Among 8 crystals of four elements, one with a mean nearest-neighbour distance of 2.0178 Å, within 0.0300 Å, is sought. Candidates are calculated one at a time with r2SCAN in VASP. For all candidates, the mean atomic mass is known in advance:

| candidate | mean atomic mass (u) |
|---|---|
| CaMgSi2O6 (C2/c) | 21.65 |
| ZrGe3Sn2O9 (Cmmm) | 46.03 |
| MgSiSbAs (I2_12_12_1) | 62.27 |
| NaLi3C2O6 (C2/m) | 13.65 |
| ZrHfTiN3 (C2/m) | 59.93 |
| Y2ScAlO6 (P-6m2) | 34.57 |
| Ba2Pd4Bi3As (I4mm) | 140.22 |
| CoCuAuSn (P3m1) | 109.54 |

Earlier results for crystals of four elements show that those with a higher mean atomic mass mostly have a larger mean nearest-neighbour distance. The choice of candidate follows this rule.

The calculation for CaMgSi2O6, taken first, yields 1.7312 Å. This result is too low, so a crystal with a higher mean atomic mass is taken next: ZrGe3Sn2O9, with a mean atomic mass of 46.03 u. It gives 2.0281 Å. This crystal matches the target, and the search ends here.